# Finding a target strain normal to the plane for K2NaCl3 (P-3m1) by varying the biaxial strain in the (0001) plane

Our question is simple to state: what biaxial strain in the (0001) plane brings the strain normal to the plane of K2NaCl3 (P-3m1) to 1.07 %, to within 0.20 %? Calculations with SevenNet-l3i5 in SevenNet will tell us. Runs are available at -2.4, -1.2, +1.2 and +2.4 % and at no other settings.

To begin, we try -2.4 %. The result is 1.91 %. Our current value is too high. Because a crystal that is stretched in a plane usually gets thinner across it, the next run uses +1.2 %, and the result is -0.97 %.

Drawing a straight line through the last two results, we expect the target near -1.3 %. We run at -1.2 %, the closest setting we can use, and get 0.96 %. We are now close enough to the target of 1.07 %, and the search is complete after three runs.